At which biaxial strain in the (001) plane does the minimum direct gap of Si3SnO8 (Immm) reach 4.0 eV, within 0.1 eV? Calculations with PBE in VASP 6.6.1 answer this. Calculations are available only at the following settings: -3, -2, -1 and 0 %.

The search begins at 0 %, where the result is 3.2 eV. Since the first run already sat at one end of the range of settings and its value was too low, the remaining candidates all lie on one side of it. Of these, -1 % comes next, and it gives 3.5 eV. From a straight line through the two most recent results, the target lies at about -2.7 %. So the next run is at -3 %, the nearest available setting. It gives 4.0 eV. The search therefore ends after three runs, since the result is within the tolerance.